To find the thickness of a film with (101) faces that gives Hf2Si (I4/mcm) a density of states near the Fermi level of 0.917 states/eV per atom within 0.008 states/eV per atom, I ran LDA calculations in SIESTA 5.4.2. The setup allows runs at 4, 6, 8 and 10 Å and at no other settings.

At 10 Å, the first run gives 0.633 states/eV per atom. With the first run at the limit of the range giving a value that was too low, every remaining setting lies on one side of it. Next in line was 6 Å, which gave 0.912 states/eV per atom. That is close enough to 0.917 states/eV per atom, so no further runs are needed.